Crystals of space group R-3m: search for a given effective hole mass

Among 8 crystals of space group R-3m, we looked for an effective hole mass of 0.659 mₑ to within 0.020 mₑ, calculating one candidate at a time with LDA in SIESTA.

Values of band gap for all candidates were available from earlier calculations:

| candidate | band gap (eV) |
|---|---|
| ZnSiN2 | 2.464 |
| Mg2AlGa3O8 | 3.590 |
| SrPbSe2 | 1.440 |
| MgPbS2 | 0.749 |
| KYS2 | 1.975 |
| YAlN2 | 0.491 |
| InAlN2 | 1.849 |
| Al4C3 | 1.274 |

For crystals of space group R-3m, earlier results indicated that the effective hole mass is mostly larger where the band gap is larger. The choice was guided by this.

The search began with KYS2. Its effective hole mass was 0.506 mₑ. This was too low, so a crystal with a larger band gap came next: ZnSiN2, whose band gap is 2.464 eV. It gave 0.663 mₑ. This was the crystal we were looking for, so the search ended after two runs.